## Searching crystals that contain tantalum for a wanted effective electron mass

Which of 13 crystals that contain tantalum has an effective electron mass of 2.004 mₑ, within 0.070 mₑ? I calculated the effective electron mass for one candidate at a time, using PBE in FLEUR MaX-R8.1. The crystal structures had been relaxed with PBEsol before these calculations. For each candidate, the band gap is known from previous calculations:

| candidate | band gap (eV) |
|---|---|
| TaAlPb2O6 (Fm-3m) | 2.734 |
| Sc2TaNbO8 (P2) | 3.745 |
| Ba2TaAlO6 (Fm-3m) | 3.734 |
| Li2TaNbO6 (Fm-3m) | 2.050 |
| TaSbO4 (Cmmm) | 0.930 |
| Ba2TaBiO6 (R-3) | 2.552 |
| ScTaO4 (P2_1) | 3.228 |
| Cs2TaNbO6 (P4/mmm) | 1.404 |
| BaTaAlPbO6 (F-43m) | 3.409 |
| TaAgO3 (cubic perovskite) | 1.763 |
| Ba2TaSbO6 (R-3) | 1.777 |
| TaGaC2 (P6_3mc) | 0.604 |
| TaFeSb (half-Heusler) | 0.871 |

In earlier results for crystals that contain tantalum, the effective electron mass was mostly larger where the band gap was larger. I took this as the guide for the search.

I started with Ba2TaSbO6. Its effective electron mass comes out as 0.469 mₑ. The result is below the target, so I took Ba2TaAlO6, with a larger band gap of 3.734 eV. It gives 0.862 mₑ. That is too low, so the next candidate has a larger band gap: Sc2TaNbO8, at 3.745 eV. It gives 1.995 mₑ. This crystal is the one being sought, so the search ends after three runs.